**A wanted electron affinity for MgZnO2 (P3m1) by adjusting the thickness of a film with (11-20) faces**

The aim is the thickness of a film with (11-20) faces at which MgZnO2 (P3m1) has an electron affinity of 3.25 eV, to within 0.01 eV. Calculations use HSE06@PBE in GPAW 26.7.0. The calculations start from structures already relaxed with r2SCAN. Runs are restricted to 4.9, 6.5, 8.2 and 9.8 Å, and the search is confined to these settings.

The search begins at 6.5 Å, with a result of 3.22 eV. The value is too low. One run gives no direction, so the next run is at 8.2 Å, giving 3.25 eV. This is within the tolerance. The search is complete after two runs.